Screening crystals of space group Pmm2 for a specified density

Problem: 10 crystals of space group Pmm2 are candidates for a density of 7.2 g/cm³, within 0.3 g/cm³. We calculate them one by one with PBE in SIESTA.

Known beforehand is the mean atomic mass of every candidate:

<table>
<tr><th>candidate</th><th>mean atomic mass (u)</th></tr>
<tr><td>MgCd2SnO4</td><td>54.0</td></tr>
<tr><td>Ba3HfTi2O9</td><td>55.3</td></tr>
<tr><td>In3Ni2Cu2Sn</td><td>88.5</td></tr>
<tr><td>BaZrSnPbO6</td><td>65.0</td></tr>
<tr><td>KLaTi2O6</td><td>37.0</td></tr>
<tr><td>AlInAsP</td><td>61.9</td></tr>
<tr><td>IrMo3</td><td>120.0</td></tr>
<tr><td>InAgAu2</td><td>154.2</td></tr>
<tr><td>NiIrW2</td><td>154.6</td></tr>
<tr><td>YSc2InN4</td><td>43.7</td></tr>
</table>

Earlier results for crystals of space group Pmm2 show mean atomic mass and density mostly rising together: a higher mean atomic mass, a higher density. The next candidate is chosen accordingly.

First, KLaTi2O6. Its density comes out as 5.0 g/cm³. The result is below the target, so we move to a higher mean atomic mass and take Ba3HfTi2O9, at 55.3 u. Result: 6.6 g/cm³. The last two results, on a straight line, meet the target at a mean atomic mass of about 62.2 u. Nearest among those left: AlInAsP, 61.9 u, giving 4.1 g/cm³. The value for AlInAsP is further off than before, against the rule of thumb. Mean atomic mass is not all that matters, and the search continues. To bring the value up, we choose a higher mean atomic mass. In3Ni2Cu2Sn has 88.5 u and gives 8.3 g/cm³. Too high, so the next pick has a lower mean atomic mass: BaZrSnPbO6, 65.0 u, giving 7.3 g/cm³. This is the crystal sought, found after five runs.